For LaIrGe (I4_1md), we seek the strain along [001] under uniaxial stress at which the density of states near the Fermi level equals 0.498 states/eV per atom within 0.004 states/eV per atom, using PBEsol calculations in VASP. For reference, the available settings are -1.6, -0.8, 0, +0.8 and +1.6 %, and no others.

Starting at +1.6 %, the calculation gives 0.576 states/eV per atom. A value above the target at the outermost setting leaves settings on one side only. The next, +0.8 %, yields 0.538 states/eV per atom. A linear estimate based on the two most recent runs points to about -0.04 %. Running at the nearest setting, 0 %, gives 0.513 states/eV per atom. A linear estimate from the last two runs puts the target near -0.48 %. The closest setting that can be used is -0.8 %, and it gives 0.498 states/eV per atom. That is close enough to the target of 0.498 states/eV per atom, and the search stops here.